For ZnSiN2 (Pna2_1), the strain along [010] under uniaxial stress giving a volume per atom of 10.452 Å³ within 0.010 Å³ is sought by calculation (PBE+D3(BJ), SIESTA 5.4.2). Only the following settings are open for runs: -1.5, 0, +1.5 and +3 %.

The first calculation, at +1.5 %, yields 10.390 Å³. The value is too low. Stretching a crystal usually gives it more volume, so the search moves to +3 %, which gives 10.458 Å³.

That meets the target 10.452 Å³ within tolerance. Search stopped after two runs. The interpolated setting for exactly 10.452 Å³ is about +2.87 %.